## Finding the shear strain between [110] and [001] that gives CoSi2 (fluorite) a chosen Fermi velocity

Using the unnamed code with PBEsol, we search for the shear strain between [110] and [001] at which the Fermi velocity of CoSi2 (fluorite) equals 7.295 ×10⁵ m/s within 0.030 ×10⁵ m/s. The runs are restricted to 0, +2.25, +4.5 and +6.75 %, and no other settings can be used.

Starting at +6.75 %, we obtain 7.103 ×10⁵ m/s.

At the extreme setting the value is too low. With no setting further out to try, the search has to continue on the opposite side, and +2.25 % is the next candidate. Its result is 7.383 ×10⁵ m/s.

From a straight line through the two most recent points, the target lies near +3.7 %. At +4.5 %, the nearest available setting, the result is 7.247 ×10⁵ m/s.

Neither +2.25 % nor +4.5 % gives a result within the tolerance, even though the target of 7.295 ×10⁵ m/s lies between them and they are adjacent settings. The closest result is that of +4.5 %, namely 7.247 ×10⁵ m/s, and a linear estimate places the target at about +3.7 %.